For MoP (WC type), the strain along [11-20] under uniaxial stress is varied until the Fermi velocity is 6.359 ×10⁵ m/s within 0.020 ×10⁵ m/s. All runs use PBEsol in the unnamed code. Runs are possible only at the following settings: -3, -2, -1 and 0 %.

Starting at -3 % gives 6.517 ×10⁵ m/s. Run one, at the limit of the range, gave too high a value, which leaves the settings on one side. Of these, -2 % is next and yields 6.465 ×10⁵ m/s.

Taking the last two runs as a straight line, the target falls at about 0.0 %. The closest setting available, 0 %, yields 6.318 ×10⁵ m/s. A linear estimate through the last two results gives about -0.6 %. Nearest available is -1 %: 6.409 ×10⁵ m/s. No available setting gives 6.359 ×10⁵ m/s within the tolerance. It falls between the results for -1 % and 0 %, and the closer of these is 0 %, with 6.318 ×10⁵ m/s. Linear interpolation suggests about -0.5 %.